For CaMgHfGe2 (Cmmm), the aim is to find the biaxial strain in the (001) plane at which the density comes to 6.00 g/cm³, within 0.02 g/cm³, using PBE calculations in VASP 6.6.1. Only the settings -2, -1, 0, +1 and +2 % were available for the runs.

With -2 % as the first setting, the result is 6.30 g/cm³.

It is known that stretching a crystal usually lowers its density. With the present value too high, the next run therefore uses 0 %, which yields 6.13 g/cm³.

The last step went the right way but not far enough, so the next run is at +1 %, further on. It gives 6.05 g/cm³.

According to a linear estimate from the last two runs, the target lies near +1.6 %. The closest available setting, +2 %, gives 5.99 g/cm³.

With this value inside the tolerance, the search is complete after four runs.